A worked example: strain along [0001] under uniaxial stress and the volume per atom of BaPb3 (R-3m)

For BaPb3 (R-3m), we look for the strain along [0001] under uniaxial stress that gives a volume per atom of 34.59 Å³ (within 0.02 Å³). Calculations with PET-MAD-S 1.6 in UPET will tell us. Runs are possible at 0, +0.75, +1.5 and +2.25 %, and at no other setting.

Our starting point is 0 %. There the value is 34.32 Å³.

So far the value is too low. Since stretching a crystal usually gives it more volume, the search moves to +1.5 %. That run gives 34.58 Å³. The result lies within the tolerance. The search is over after two runs.